Screening crystals that contain hafnium for a given value of Debye temperature

Which of 13 crystals that contain hafnium has a Debye temperature of 308 K, within 10 K? The Debye temperature is calculated with PBEsol in VASP, one candidate at a time.

The table below collects the mean nearest-neighbour distance of the candidates, as found in earlier calculations.

| candidate | structure | mean nearest-neighbour distance (Å) |
|---|---|---|
| ZrHf3N4 | Pm-3m | 2.25 |
| Ca2HfGeO6 | Fm-3m | 2.06 |
| HfWO5 | Pmma | 1.91 |
| Hf2Ga | I4/mcm | 2.76 |
| HfAlPd2 | P6_3/mmc | 2.62 |
| HfSiGe4N8 | R3m | 1.93 |
| HfV2CN2 | I4/mmm | 2.05 |
| ZrHfC2 | P4/mmm | 2.32 |
| HfC | NiAs type | 2.35 |
| Hf2SiGeO8 | I-4m2 | 1.76 |
| HfSiC2 | P6_3mc | 1.94 |
| YZrHf2 | Pmm2 | 3.14 |
| HfZn3 | Cu3Au type | 2.81 |

Since earlier results for crystals that contain hafnium show that those with a larger mean nearest-neighbour distance mostly have a lower Debye temperature, the mean nearest-neighbour distance of each candidate offered a guide to where its Debye temperature would lie.

For the first candidate, HfSiC2, the calculated Debye temperature is 394 K.

The result lies above the target. The next candidate therefore has a larger mean nearest-neighbour distance: ZrHf3N4, at 2.25 Å, which gives 545 K.

With ZrHf3N4, the result moved in the wrong direction, so the mean nearest-neighbour distance does not fully determine the outcome. The search continues from here. With the value too high, a candidate with a larger mean nearest-neighbour distance follows. YZrHf2, whose mean nearest-neighbour distance is 3.14 Å, gives 266 K.

The result is too low. Turning to a smaller mean nearest-neighbour distance, the next candidate is HfZn3 (2.81 Å), which gives 296 K.

A straight line through the last two results puts the target at a mean nearest-neighbour distance of about 2.68 Å. Of the candidates left, HfAlPd2 comes nearest (2.62 Å), and it gives 314 K.

The crystal therefore meets the condition, and no further candidates need to be checked.